# Search among crystals of space group I4/mmm that contain selenium for a target volume per atom

Among 11 crystals of space group I4/mmm that contain selenium, one with a volume per atom of 28.52 Å³ (tolerance 0.50 Å³) is sought. Candidates are calculated one by one using PBE in the unnamed plane-wave code.

The table below gives the mean atomic mass of every candidate, known in advance.

```
candidate,mean atomic mass (u)
ZnSe3,75.57
Al3SiSe4,53.11
Sn3PbSe4,109.90
Mg3Cd2Se5,69.26
Cd3TeSe2,103.80
AlSe4,68.57
Be3CdSe4,56.92
Ge2Sb3Se,98.25
Bi2Se3,130.97
KTaSe2,94.50
Se,78.97
```

In earlier results for crystals of space group I4/mmm that contain selenium, mean atomic masses and volumes per atom mostly moved in the same direction: a higher mean atomic mass, a larger volume per atom. This trend guides the selection here.

The first candidate is Mg3Cd2Se5. Its volume per atom comes out as 22.09 Å³.

Below target. The next candidate, Ge2Sb3Se, has a higher mean atomic mass of 98.25 u and returns 28.72 Å³.

This crystal meets the target, and no further candidates need to be checked.